Searching crystals that contain rubidium for a given mean nearest-neighbour distance

Search among 11 crystals that contain rubidium for a mean nearest-neighbour distance of 3.175 Å, within 0.040 Å. Each mean nearest-neighbour distance is calculated separately, with MACE-MPA-0 in MACE.

Candidates and their known mean atomic mass:

| candidate | structure | mean atomic mass (u) |
|---|---|---|
| Rb4SeS4 | P-43m | 61.0 |
| RbS3Br | R3m | 52.3 |
| RbLaZr2O6 | Amm2 | 50.3 |
| RbSmS2 | R-3m | 75.0 |
| Rb2Te | Pnma | 99.5 |
| RbLuSO | R3m | 77.1 |
| Rb2PtH6 | Fm-3m | 41.3 |
| CsRbPtCl6 | F-43m | 69.6 |
| RbK2AuO | P4/mmm | 75.3 |
| Rb3KSeS4 | R3m | 55.9 |
| Cs2Rb2Br2O | I4/mmm | 87.5 |

The choice rests on earlier results for crystals that contain rubidium. In these, the mean atomic mass and the mean nearest-neighbour distance mostly rise together.

The first candidate is RbK2AuO. Its mean nearest-neighbour distance comes out at 2.883 Å. Since the result is too low, the next candidate has a higher mean atomic mass. This is Cs2Rb2Br2O, with 87.5 u. Its result: 2.984 Å. The result is below the target. So the next pick is Rb2Te, with a higher mean atomic mass of 99.5 u. It gives 3.644 Å. Summary of the search. Expected range of the mean atomic mass: 87.5 u to 99.5 u. Untried candidates in that range: none. Closest result: Cs2Rb2Br2O, with 2.984 Å. The search ends without finding the wanted crystal.